Here we search for the strain along [0001] under uniaxial stress that gives ZrSiC2 (P6_3mc) a volume per atom of 13.174 Å³, within 0.007 Å³, using r2SCAN in the unnamed plane-wave code. The choice is limited to -2.25, -1.5, -0.75 and 0 %, the only settings at which runs can be made.

We start at 0 % and get 13.318 Å³. The current value is too high. Since stretching a crystal usually gives it more volume, we choose −0.75 %, and the result is 13.269 Å³. Draw a straight line through the last two results: it hits the target near −2.20 %. The nearest setting we can use is −2.25 %, and it gives 13.177 Å³. That is close enough to the target of 13.174 Å³, and we are done after three runs.